Screening crystals that contain silicon for a specified Debye temperature

Among 10 crystals that contain silicon, one with a Debye temperature of 352.36 K, within 20.00 K, was to be found. Candidates were calculated one at a time with SevenNet-0 in SevenNet.

For each candidate the mean nearest-neighbour distance was known beforehand from earlier calculations, as shown in the following table.

```
candidate           mean nearest-neighbour distance (Å)
Ti2TaPd3SiGe2 (Pm)                                2.536
MgSiO3 (Ibam)                                     1.698
HfTa2Si6 (C222)                                   2.590
MgZnSi4O10 (Amm2)                                 1.747
PtRuSiGe (Pmn2_1)                                 2.445
NiPt3Si4 (P2_1/m)                                 2.390
CoNiSiGe (Pmn2_1)                                 2.331
Mg2SiGeN4 (P2_1)                                  1.866
Zr3NiSi4 (Pm)                                     2.481
MgSi2Ge2Sn3N8 (P1)                                1.893
```

Among crystals that contain silicon, earlier results indicate that the Debye temperature is mostly lower where the mean nearest-neighbour distance is larger. This served as a guide in the search.

First, NiPt3Si4 was calculated, with a result of 238.80 K. Too low a result was obtained, and the next candidate, CoNiSiGe, was picked for its smaller mean nearest-neighbour distance of 2.331 Å. Its result is 342.71 K. With this value the target of 352.36 K is reached within the tolerance, and this crystal was taken as the answer after two runs.